Question: which of 13 crystals that contain ruthenium reaches a formation energy of −0.629 eV/atom, within 0.100 eV/atom? I compute candidates one by one using PBE in VASP 6.6.1. For each candidate, the mean nearest-neighbour distance is already known from earlier calculations:

| candidate | structure | mean nearest-neighbour distance (Å) |
|---|---|---|
| CoCuRu2 | P-6m2 | 2.56 |
| TiPtRuW | P4mm | 2.60 |
| ZrRuN2 | P-3m1 | 2.21 |
| BaCaRu2O6 | P4/mmm | 2.14 |
| ZrRu | CsCl type | 2.83 |
| CoRu2 | CdI2 type | 2.60 |
| MnRu3 | P4/mmm | 2.65 |
| RuMo7 | P2/m | 2.71 |
| LaPdRuSn2 | I-4m2 | 2.81 |
| Sr2TiRuO6 | I4/m | 2.11 |
| Sr3NbRu2O9 | Cmmm | 2.14 |
| Sr2NbRuO6 | I4/m | 2.13 |
| CoRuSi2 | P2_1 | 2.34 |

Within crystals that contain ruthenium, earlier results link a larger mean nearest-neighbour distance to a higher formation energy in most cases. I let this steer the search.

My first run is for Sr3NbRu2O9. The formation energy is −2.218 eV/atom. Since the value falls short, I move to a larger mean nearest-neighbour distance and choose TiPtRuW (2.60 Å). The result is −0.300 eV/atom. Fitting a straight line to the last two results gives a mean nearest-neighbour distance of about 2.52 Å. The nearest candidate left is CoCuRu2, at 2.56 Å, which gives 0.197 eV/atom. The run for CoCuRu2 goes against the tendency. Other factors besides the mean nearest-neighbour distance matter. With the result too high, a candidate with a smaller mean nearest-neighbour distance is selected, namely CoRuSi2 at 2.34 Å. It yields −0.578 eV/atom. This crystal meets the target, which ends the search after four runs.